For TaNbN2 (P-6m2), we search for the strain along [0001] under uniaxial stress that yields a mean nearest-neighbour distance of 2.2288 Å within 0.0010 Å, running optB88-vdW calculations in VASP. Runs are available at -2, -1, 0, +1 and +2 % and at no other settings.

The search starts at +1 %, where the result is 2.2430 Å. The value so far is too high. Since stretching a crystal usually moves its atoms apart, the search moves to 0 %, which gives 2.2360 Å. Drawing a straight line through the two latest results puts the target near -1.0 %. At -1 %, the closest setting on offer, the result is 2.2292 Å. The value now falls within the tolerance, which ends the search after three runs.

For reference, the table below gives the full sequence of runs described so far.

<table>
<tr><th>strain (%)</th><th>mean nearest-neighbour distance (Å)</th></tr>
<tr><td>1</td><td>2.2430</td></tr>
<tr><td>0</td><td>2.2360</td></tr>
<tr><td>-1</td><td>2.2292</td></tr>
</table>